**Which of the crystals that contain lead has the wanted band gap?**

This search goes through 10 crystals that contain lead, calculating one band gap at a time with PBE in PySCF, until one comes within 0.10 eV of 0.95 eV.

The table below lists the mean atomic mass of each candidate, which is already known.

```json
[
  {"candidate": "BaTiSnPbO6 (Aem2)", "mean atomic mass (u)": 61},
  {"candidate": "Fe3Pb (Fm-3m)", "mean atomic mass (u)": 94},
  {"candidate": "Cs2Pb2I3Br3 (Pmm2)", "mean atomic mass (u)": 130},
  {"candidate": "Pb5SeS4 (C2/m)", "mean atomic mass (u)": 124},
  {"candidate": "SrZr2PbO6 (Amm2)", "mean atomic mass (u)": 57},
  {"candidate": "SiGe2Pb (Pmm2)", "mean atomic mass (u)": 95},
  {"candidate": "Pb6SeS5 (P2/m)", "mean atomic mass (u)": 124},
  {"candidate": "PbSnS3 (Pnma)", "mean atomic mass (u)": 84},
  {"candidate": "Sr2HfPbO6 (Fm-3m)", "mean atomic mass (u)": 66},
  {"candidate": "SnPb2S3 (P2_1/m)", "mean atomic mass (u)": 105}
]
```

For crystals that contain lead, a higher mean atomic mass has mostly gone together with a smaller band gap in earlier results, and this helps us decide which candidate to try. The search starts with SiGe2Pb, which gives 0.00 eV. The value falls short of the target, so we go to a lower mean atomic mass. For Sr2HfPbO6 (mean atomic mass 66 u), the result is 2.38 eV. From a linear estimate, a mean atomic mass of about 83 u should hit the target. Of the remaining crystals, PbSnS3 is closest at 84 u, and its result is 1.01 eV. The search ends here, as this crystal matches what we were looking for.